Aim: find which of 10 crystals of space group R-3m reaches a minimum direct gap of 1.56 eV, give or take 0.05 eV. Method PBEsol, program VASP, one crystal at a time.

For each candidate the formation energy is already known from earlier calculations, as follows.

| candidate | formation energy (eV/atom) |
|---|---|
| YSc2Al2N5 | -1.6330 |
| Y2In3N5 | -0.6814 |
| Sn2Se3S | -0.3610 |
| Sr2BrN | -1.4330 |
| HfTi3O8 | -3.0779 |
| Pb7Se3S4 | -0.5447 |
| Zr3Si3N8 | -1.1424 |
| Sr2PBr | -1.6405 |
| GaAuS2 | -0.4055 |
| Li2Co3BiO8 | -1.3772 |

My choice follows earlier results for crystals of space group R-3m, in which a higher formation energy mostly came with a smaller minimum direct gap. I begin with GaAuS2 and get 1.33 eV. Below target, so I go to Y2In3N5, with a lower formation energy of -0.6814 eV/atom, and get 1.31 eV. For Y2In3N5 the value went the wrong way despite its formation energy, so the rule of thumb does not hold every time. The search continues. Since the value is too low, I pick Zr3Si3N8, whose formation energy is lower at -1.1424 eV/atom. Result: 1.47 eV. Linear estimate: a formation energy of about -1.4017 eV/atom. Among the remaining crystals Li2Co3BiO8 comes closest at -1.3772 eV/atom. It gives 0.75 eV. The result for Li2Co3BiO8 moved away from the target, against the rule of thumb, so formation energy is not all that counts. I carry on. Since the value is too low, I pick HfTi3O8, whose formation energy is lower at -3.0779 eV/atom. Result: 1.56 eV. This is the crystal sought. Search finished after five runs.